Finding the pressure that gives W3Si5Ge (Fmm2) the volume per atom we want

We want to find the pressure at which W3Si5Ge (Fmm2) has a volume per atom of 12.850 Å³, give or take 0.040 Å³. To get there, we run r2SCAN in VASP. The runs are limited to 0, 4, 8, 12 and 16 GPa, with nothing in between.

Starting at 0 GPa, we get 13.701 Å³. The value so far is too high, and we know that pressure lowers the volume per atom. That points us to 8 GPa, which gives 13.255 Å³. A straight line through the last two runs hits the target at about 15.3 GPa. The nearest setting we can use is 16 GPa, which gives 12.876 Å³. This is close enough to 12.850 Å³, within the tolerance, so the search is done after three runs.